For Al3AsP2 (P3m1), the aim is to find the shear strain between [1-100] and [11-20] at which the minimum direct gap becomes 2.24 eV, within 0.02 eV. This was done with PBEsol, using VASP 6.6.1. I should say that runs are possible at 0, +2.25, +4.5 and +6.75 % and at nothing in between.

At 0 %, the first calculation gave 2.35 eV.

The first run was at one end of the available settings, and its result came out too high. That leaves only the settings on one side, so the next run used +2.25 %, which gives 2.25 eV.

That meets the target within the tolerance, so there was no need to go further. In all, the search used two runs.